I am searching 9 crystals that contain indium for an effective electron mass of 0.20 mₑ, within 0.01 mₑ, calculating one candidate at a time with PBEsol in Quantum ESPRESSO. From earlier calculations I already have the band gap of each candidate:

```
candidate    structure  band gap (eV)
ZnIn2S4         spinel          1.279
Ga2InP3             Cm          1.051
Al5In2As7        I-4m2          1.020
Al3In2As3P2       Imm2          1.176
Ga3InP4            R3m          1.011
SrIn2Se4          Cccm          1.648
AlIn6As2P5         R3m          0.325
Al2InSbAs2       I-4m2          0.624
Y4Sc2GaInN8         Cm          0.721
```

For crystals that contain indium, earlier results suggest that when the band gap is larger, the effective electron mass is mostly larger as well. That guides my next pick. The first candidate is Ga3InP4, and its effective electron mass comes out as 0.11 mₑ. The result is below the target, so I picked ZnIn2S4, with a larger band gap of 1.279 eV. Result: 0.12 mₑ. That falls short, so I went to a larger band gap with SrIn2Se4 (1.648 eV): 0.20 mₑ. SrIn2Se4 comes out at 0.20 mₑ, which meets the target of 0.20 mₑ.